This search varies the thickness of a film with (0001) faces for Co (hcp). The target is a net spin moment per atom of 1.70 μB, give or take 0.01 μB. The calculations use PBEsol in VASP 6.6.1. The runs are limited to 5.9, 7.9, 9.9 and 11.9 Å.

The search begins with a run at 7.9 Å, which gives 1.66 μB. Too low so far. To find the direction, we try 5.9 Å. The result is 1.71 μB. This falls within the tolerance of the target value, 1.70 μB. The search ends after two runs.